## Screening of films with (110) faces for a set electron affinity

This search looks among 14 films with (110) faces for an electron affinity of 2.66 eV, within 0.10 eV, calculating one candidate at a time with PBE in VASP.

For the candidates, earlier calculations provide the band gap listed here.

```
candidate      crystal structure                     film  band gap (eV)
MgHfN2(110)                I-42d                    3.4 Å            1.2
HfO2(110)               I4_1/amd                    4.2 Å            2.7
MgZnTe2(110)              Pmc2_1                    7.8 Å            2.1
KBH4(110)                  F-43m                    7.1 Å            5.0
NaLiSe(110)                    –  10 Å, Li at the surface            2.3
ZnS(110)             zinc blende                    9.6 Å            2.3
SnS2(110)                  Fd-3m                   10.5 Å            0.9
ZrSnSe4(110)                Imma                    8.2 Å            0.4
BP(110)              zinc blende                   20.9 Å            0.4
GaInN2(110)                I-42d                    6.8 Å            0.8
Si7S12O2(110)                  –   14 Å, O at the surface            3.1
SiGeSn2(110)                C2/m         18.3 Å, H-capped            0.3
NaBr(110)              rock salt                    8.5 Å            3.6
ZnCl2(110)                 I-42d                   10.3 Å            3.6
```

Guiding the choice here is a trend from earlier results for films with (110) faces, in which a larger band gap mostly comes with a smaller electron affinity.

First, SiGeSn2(110) is calculated, giving 4.24 eV. Since the result is too high, NaLiSe(110) is chosen for its larger band gap (2.3 eV). It gives 2.98 eV. A straight line through the last two results puts the target at a band gap of about 2.8 eV. Of those left, HfO2(110) comes nearest (2.7 eV), and it gives 2.60 eV. Here the result falls within the tolerance, identifying this crystal as the one looked for.